**The formation energy of Si5C3 (P-43m) as a function of share of Si replaced by Ge**

The question taken up next concerns Si5C3 (P-43m): which share of Si replaced by Ge gives it a formation energy of 0.3417 eV/atom, to within 0.0200 eV/atom? It is settled by calculations with PET-OMat-S in UPET 0.3.1. Calculations are available at 0, 40, 60, 80 and 100 % and at no other settings.

Starting at 0 % gives a value of 0.1360 eV/atom. Since the first run sat at a limit of the range and undershot, the remaining candidates all lie on one side. Of these, 60 % comes next, with a result of 0.4368 eV/atom. A linear estimate from the last two results puts the target near 41 %. The closest setting that can be used is 40 %, where the result is 0.3363 eV/atom. Since this falls within the tolerance, the search is complete.